Among 8 crystals that contain boron, the aim was to find one with a Debye temperature of 415.9 K, within 20.0 K. Each candidate was calculated separately with PET-OMAD-S in UPET 0.3.1.

The known mean atomic mass of the candidates is listed in the next table.

\begin{tabular}{lr}
\hline
candidate & mean atomic mass (u) \\
\hline
In3BP4 (P-43m) & 59.90 \\
Zr2TiB6 (R-3m) & 32.80 \\
AlB2As3 (I-4m2) & 45.56 \\
GaInB2N4 (I-4) & 32.77 \\
B4Sb3As (P-43m) & 60.43 \\
B3SbAs2 (Imm2) & 50.67 \\
Ta4BC (P4/mcc) & 124.44 \\
Ti2TaB6 (R-3m) & 37.95 \\
\hline
\end{tabular}

Earlier results for crystals that contain boron showed that those with a higher mean atomic mass mostly had a lower Debye temperature, and this was used to guide the choice of candidates.

1. The search began with B3SbAs2. Its Debye temperature came out as 533.7 K.
2. Since the result was above the target, I moved to a higher mean atomic mass and took B4Sb3As (60.43 u). This gave 453.6 K.
3. Because the result was too high, the search turned to a higher mean atomic mass. Ta4BC, with a mean atomic mass of 124.44 u, gave 422.3 K.

This identified the crystal that had been sought, so no more candidates were checked.